This part of the data set records a search for the biaxial strain in the (010) plane that brings the band gap of LiCuS2 (Pnnm) to 0.377 eV, to within 0.005 eV, using calculations with PBEsol in GPAW 26.7.0. The settings available for runs are -4.5, -3, -1.5 and 0 %, and each run uses exactly one of them.

A first calculation at -3 % returns 0.410 eV. The value is above the target. Since one run alone does not tell in which direction to go, a second one follows at -4.5 %, giving 0.445 eV. A straight line through the last two runs reaches the target at about -1.6 %. The nearest available setting is -1.5 %, and the run there gives 0.378 eV. The result falls within the tolerance around the target 0.377 eV, which ended the search after three runs.